Screening of crystals of space group P-6m2 by maximum zone-centre phonon frequency without LO shift

This entry records a search among 9 crystals of space group P-6m2 for one with a maximum zone-centre phonon frequency without LO shift of 737.0 cm⁻¹, to within 20.0 cm⁻¹. Candidates are calculated one after another using SevenNet-0+D3(BJ) in SevenNet.

For each candidate, the mean nearest-neighbour distance is available from earlier work and is summarised here.

| candidate | mean nearest-neighbour distance (Å) |
|---|---|
| InSe | 2.66 |
| ScNbAs2 | 2.62 |
| GaInSe2 | 2.56 |
| AlGaBi2O6 | 2.00 |
| Y4P2O3 | 2.43 |
| LiBiO2 | 2.27 |
| InTe | 2.83 |
| InS | 2.53 |
| Al2CO | 1.99 |

Among crystals of space group P-6m2, a larger mean nearest-neighbour distance has in earlier results mostly gone with a lower maximum zone-centre phonon frequency without LO shift, and the selection is made accordingly.

First, Y4P2O3 was calculated, giving 547.7 cm⁻¹. The value lies below the target. The next calculation was for AlGaBi2O6, which has a smaller mean nearest-neighbour distance (2.00 Å), and the result was 745.2 cm⁻¹. This identifies the crystal in question, and no further candidates were examined.